# SrScIr4 (F-43m): mean nearest-neighbour distance against biaxial strain in the (001) plane

Which biaxial strain in the (001) plane gives SrScIr4 (F-43m) a mean nearest-neighbour distance of 2.762 Å, within 0.004 Å? This is found by calculation, with SevenNet-l3i5 in SevenNet. No setting other than 0, +1.5, +3 and +4.5 % can be run.

First run at 0 %: the result is 2.824 Å. +3 % comes next and gives 2.763 Å. The opening run, made at the end of the range, came out too high, which left only one direction to search. That is within the tolerance, so the search ends here.